Which biaxial strain in the (010) plane gives Sc4InN5 (Immm) a volume per atom of 12.00 Å³, within 0.03 Å³? Each run is a PBE calculation in GPAW 26.7.0. The available settings are -1.6, -0.8, 0, +0.8 and +1.6 %, and no runs can be made at other values.

The first run, at 0 %, gives 11.75 Å³.

Current value: too low. It is known that stretching a crystal usually gives it more volume. This points to +0.8 % as the next setting, and it gives 11.88 Å³.

A straight line through the last two runs reaches the target at about +1.54 %. Nearest available setting: +1.6 %, giving 12.00 Å³.

That is near enough to 12.00 Å³, so the search ends after three runs.